I wanted the pressure at which Fe2TeS6 (P4_2/mnm) has a net spin moment per atom of 0.41 μB, to within 0.02 μB. To find it, I ran r2SCAN in VASP. Runs are possible at 0, 5, 10, 15 and 20 GPa and at no other settings.

I started at 5 GPa, which gives 0.45 μB.

Too high so far. With only one point the direction is unclear, so the second run is at 0 GPa, giving 0.67 μB.

Wrong direction. Next is 10 GPa, on the other side, giving 0.41 μB.

That is close enough to 0.41 μB, so I ended the search here.